# Tuning the lattice parameter a of Sr3ZrHfTiO9 (Amm2) through the pressure

This study searches for the pressure that brings the lattice parameter a of Sr3ZrHfTiO9 (Amm2) to 3.9912 Å, to within 0.0070 Å, using LDA calculations in VASP. Runs can be performed at 0, 5, 10 and 20 GPa, and at no settings in between.

At 0 GPa, the first calculation gives a value of 4.0079 Å. At this point the result is too high. It is known that pressure usually shortens the lattice parameters. This points the search toward 5 GPa, where the value is 3.9727 Å. Both neighbouring settings, 0 GPa and 5 GPa, miss the tolerance, although the target of 3.9912 Å lies between their results. The search therefore reports 0 GPa as the closest, with 4.0079 Å. Interpolating linearly between the two results gives an estimate of about 2.4 GPa.